Matching a desired Debye temperature among crystals of three elements

Which of 11 crystals of three elements has a Debye temperature of 307.01 K, within 7.00 K? To find out, the Debye temperature is calculated with EAM in LAMMPS 22 Jul 2025, one candidate at a time.

Each candidate's mean nearest-neighbour distance has been calculated before, and those values are collected below.

| candidate | structure | mean nearest-neighbour distance (Å) |
|---|---|---|
| Al2CoNi | P2_1 | 2.3833 |
| FeCoPt2 | R-3m | 2.6117 |
| CoCuPt2 | R3m | 2.5711 |
| Co2NiCu | R3m | 2.5001 |
| Ta2W2Mo | Cm | 2.7555 |
| Co3Ni4Cu | P2/m | 2.4939 |
| NiPt3W | Cm | 2.6662 |
| Fe3Ni4Pt | Pmmm | 2.4923 |
| TaW2Mo | P4/mmm | 2.7656 |
| Co2NiPd | Pmmm | 2.5208 |
| Fe2CoNi | P-6m2 | 2.5127 |

For crystals of three elements, previous calculations show that those with a larger mean nearest-neighbour distance usually have a lower Debye temperature, and the search makes use of this trend.

First in line is Co2NiPd, with a calculated Debye temperature of 343.45 K. The value lies above the target. A larger mean nearest-neighbour distance is needed, and FeCoPt2, with 2.6117 Å, gives 270.24 K. Joining the last two results with a straight line points to a mean nearest-neighbour distance of about 2.5660 Å. Among those still untried, CoCuPt2 (2.5711 Å) is nearest, and its result is 272.22 K. The search closes here with nothing found. The results so far, read together with the rule that guided each choice, place the wanted mean nearest-neighbour distance between 2.5208 Å and 2.5711 Å. No candidate left to try lies in that range, and the closest any result came was CoCuPt2's 272.22 K.